Calculations with rev-vdW-DF2 in CP2K were made to find at which pressure the change in volume per atom of W4TeSe4S3 (P3m1) would come to -3.444 %, with a tolerance of 0.200 %. No settings other than 0.5, 1, 1.5 and 2 GPa could be used for the runs.

Starting at 1.5 GPa, the calculation gave -3.042 %. The value was too high. Since one run alone did not indicate the direction, a second one followed at 0.5 GPa, giving -1.147 %. The value had moved away from the target, so the next run went the other way, to 2 GPa, and gave -3.860 %. No setting met the tolerance. The target of -3.444 % fell between the results for the adjacent settings 1.5 GPa and 2 GPa, of which 1.5 GPa came closer with -3.042 %. Linear interpolation placed the target at about 1.75 GPa.